At which share of Se replaced by S does the refractive index at 193 nm of Ag4TeSe5 (I4/m) come to 1.12, within 0.02? Calculations with r2SCAN in VASP answer this. Runs are available only at the following settings: 0, 40, 60, 80 and 100 %.

Run 1 at 40 %: 1.27. This is above the target. One run does not show which direction to go, so a second run is made at 0 %. It gives 1.11. The target of 1.12 is met within tolerance, and the search stops here. Interpolation between the runs puts exactly 1.12 at about 2.5 %.